The task is to find which of 10 crystals of space group Fm-3m that contain oxygen has a mean nearest-neighbour distance of 2.1644 Å, to within 0.0100 Å. The mean nearest-neighbour distance is calculated for one candidate at a time with PBEsol in the unnamed plane-wave code.

The candidates and their known mean atomic masses are listed below.

| candidate | mean atomic mass (u) |
|---|---|
| WSeO6 | 44.85 |
| KLaSn2O6 | 51.14 |
| ScNbPb2O6 | 64.83 |
| Sr2ZrHfO6 | 54.09 |
| Ba2ZrHfO6 | 64.04 |
| Ca2SiGeO6 | 27.69 |
| Ba2AlOsO6 | 58.79 |
| ZrSnPb2O6 | 72.03 |
| MgCd2TeO6 | 47.27 |
| YNbPb2O6 | 69.22 |

The selection draws on earlier results for crystals of space group Fm-3m that contain oxygen, in which a higher mean atomic mass has mostly been accompanied by a larger mean nearest-neighbour distance.

ZrSnPb2O6 was calculated first and gives 2.2154 Å. The value exceeds the target. We therefore moved to YNbPb2O6, whose mean atomic mass is lower at 69.22 u, and obtained 2.1903 Å. The straight line through the two latest results meets the target at a mean atomic mass of about 66.32 u. Among the remaining crystals ScNbPb2O6, with 64.83 u, is closest, and its result is 2.1640 Å. The result lies within tolerance of the target of 2.1644 Å, so the search closes with this crystal.